So for WMoS4 (single layer), we're looking for the share of S replaced by Te where the band gap comes out at 1.56 eV, within 0.01 eV. The runs are HSE06, done in VASP. Before these runs, the structures had already been relaxed, using PBE. The choices are 0, 25, 50, 75 and 100 %. Those are the only settings we can run.

First run: 0 %. Result: 2.28 eV. Too high at the extreme setting. So we can drop that end and look only the other way. 50 % is next. The result is 1.79 eV. Draw a straight line through the last two runs. It hits the target at about 73 %. The nearest setting we can use is 75 %. There we get 1.56 eV. That is close enough to 1.56 eV. The search is done after three runs.

The table below lists every run so far, in order.

| share replaced (%) | band gap (eV) |
|---|---|
| 0 | 2.28 |
| 50 | 1.79 |
| 75 | 1.56 |